Using MACE with MACE-MPA-0, we search for the biaxial strain in the (010) plane giving Ni4SiSn3 (Pm) a volume per atom of 15.59 Å³, within 0.02 Å³. Any run has to use one of -1.5, 0, +1.5 and +3 %.

A first run at +1.5 % returns 15.85 Å³.
The value so far is too high. Since stretching a crystal usually gives it more volume, the next run uses -1.5 %, which gives 15.59 Å³.
The target of 15.59 Å³ is thus met within the tolerance after two runs.